Finding the right pressure for a chosen mean nearest-neighbour distance in InAlN2 (P3m1)

The task is to find the pressure at which InAlN2 (P3m1) has a mean nearest-neighbour distance of 1.9324 Å, within 0.0010 Å, using PBEsol calculations in VASP. The search is confined to 0, 1.5, 3, 4.5 and 6 GPa, as these are the only settings at which runs can be made.

A first calculation is made at 0 GPa. It returns 1.9530 Å. The result so far is too high, and physics points the way: pressure usually brings the atoms closer together. Moving accordingly to 3 GPa gives 1.9421 Å. Drawing a straight line through the last two results points to roughly 5.7 GPa. The closest setting on offer, 6 GPa, yields 1.9321 Å. With that, the target of 1.9324 Å is met within the tolerance after three runs.